The aim is to find the biaxial strain in the (001) plane at which the Poisson's ratio of K3AuO (Pm-3m) reaches 0.263, to within 0.001. Calculations with PBEsol in Quantum ESPRESSO are used for this. Runs can be performed only at -1.5, -1, -0.5 and 0 %.

A first run at 0 % yields 0.250. Too low at the first, end-of-range setting. That leaves settings on one side only. The next, -1 %, gives 0.259. The straight line through the two most recent runs meets the target at about -1.44 %. At -1.5 %, the nearest setting, the result is 0.263. That meets the target of 0.263 within the tolerance, and the search stops after three runs.